Question: which of 12 crystals that contain phosphorus reaches a Young's modulus of 72 GPa, within 3 GPa? Candidates are taken one by one and calculated with PET-OMat-S in UPET 0.3.1.

Earlier calculations give the following values of volume per atom for the candidates.

| candidate | structure | volume per atom (Å³) |
|---|---|---|
| Al4AsP2N | Pm | 18.5 |
| In5As3P2 | Cm | 28.3 |
| Y2MgP2Br2 | R3m | 29.1 |
| Ga6Sb3As2P | P3m1 | 26.3 |
| Al2GaIn3As3P3 | P31m | 25.0 |
| Al6P5N | P31m | 18.7 |
| Sr3PCl3 | Pm-3m | 31.7 |
| Al6Sb3As2P | Pmm2 | 26.2 |
| CaLiP | P-62m | 19.5 |
| Al3BSbP3 | P3m1 | 20.3 |
| TaNbP2 | P-6 | 18.2 |
| Al3As2P | C222_1 | 22.6 |

To choose among the candidates, we use what earlier results show for crystals that contain phosphorus: a larger volume per atom mostly comes with a lower Young's modulus.

1. Candidate 1 is Al6P5N. The calculation gives 127 GPa.
2. Too high, so a larger volume per atom is wanted next. Y2MgP2Br2, with 29.1 Å³, gives 33 GPa.
3. Through the last two results a straight line suggests a volume per atom near 24.8 Å³. Al2GaIn3As3P3, at 25.0 Å³, is the nearest of the remaining candidates and gives 82 GPa.
4. A linear estimate through the last two points gives a volume per atom of about 25.8 Å³. The remaining crystal closest to that is Al6Sb3As2P, at 26.2 Å³. It comes out at 84 GPa.
5. For Al6Sb3As2P the value went the wrong way. This shows that volume per atom is only a rough guide, and the search continues. Since the value lies above the target, we take In5As3P2, whose volume per atom is larger at 28.3 Å³. Its result is 71 GPa.

Since this lies within the tolerance, the search ends with this crystal.